Searching among films that contain indium for a chosen ionisation energy

This study searches among 9 films that contain indium for one with an ionisation energy of 5.143 eV, to within 0.090 eV, calculating candidates one by one with r2SCAN in VASP. For each candidate, the mean nearest-neighbour distance has been computed before. The following table lists these values.

| candidate | crystal structure | film | mean nearest-neighbour distance (Å) |
|---|---|---|---|
| In2AsN(100) | Pmn2_1 | 5.8 Å | 2.23 |
| In3SbAsP(010) | Imm2 | 4.4 Å | 2.58 |
| Ga2InSb3(100) | I-4m2 | 8.9 Å | 2.68 |
| TaInO4(001) | P2/c | 7.8 Å | 1.94 |
| AlGaIn3P5(11-20) | R3m | 4.0 Å | 2.37 |
| AlIn2SbP2(010) | Imm2 | 4.3 Å | 2.46 |
| GaInO3(11-20) | R3c | 10.5 Å | 1.94 |
| InCuSe2(110) | I-42d | 4.1 Å | 2.44 |
| AlIn2SbAs2(100) | Imm2 | 4.4 Å | 2.54 |

The search is guided by a trend seen in earlier results for films that contain indium, where a larger mean nearest-neighbour distance mostly comes with a lower ionisation energy.

The search starts with GaInO3(11-20). Its calculated ionisation energy is 7.234 eV. The result lies above the target, so the next choice is In3SbAsP(010), with a larger mean nearest-neighbour distance of 2.58 Å. This gives 4.966 eV. A straight line through the last two results puts the target at a mean nearest-neighbour distance of about 2.53 Å. Of the candidates left, AlIn2SbAs2(100) (2.54 Å) comes nearest, and it gave 5.334 eV. After three runs, the search ends without a match. The results so far, taken together with the rule that guided the search, indicate that the wanted crystal should have a mean nearest-neighbour distance between 2.54 Å and 2.58 Å. None of the untried candidates falls in that range, however. The closest result was that of In3SbAsP(010), at 4.966 eV.